**Locating the strain along [1-100] under uniaxial stress that gives ReMo3S8 (P-6m2) a chosen mean nearest-neighbour distance**

This brief seeks the strain along [1-100] under uniaxial stress that brings the mean nearest-neighbour distance of ReMo3S8 (P-6m2) to 2.389 Å within 0.001 Å, using PBE+D3(BJ) in VASP 6.6.1. No settings other than -4.5, -3, -1.5 and 0 % are available for calculation.

Starting at -3 % gives 2.380 Å. Because stretching a crystal usually moves its atoms apart, a value that is too low points towards -1.5 %. That setting yields 2.389 Å. This is within the tolerance, so the search ends.